You want to know what strain along [100] under uniaxial stress brings the band gap of Al2GaAs3 (Imm2) to 1.245 eV, give or take 0.020 eV. I find out with LDA in VASP 6.6.1. Keep in mind that the setup allows -3.6, -2.4, -1.2 and 0 % and nothing else.

At 0 %, the first run comes out at 1.302 eV.

The first run was made at an extreme of the available settings, and the value obtained was too high. Only the settings on one side therefore remain, and -2.4 % is taken next. It gives 1.098 eV.

Drawing a straight line through the last two results, I expect the target near -0.7 %. I run the nearest available setting, -1.2 %, and get 1.214 eV.

Although 1.245 eV falls between the results for the neighbouring settings -1.2 % and 0 %, neither of them comes within the tolerance, so the search ends without a match. Of the two, -1.2 % comes closest with 1.214 eV, and interpolating linearly between them puts the target near -0.8 %.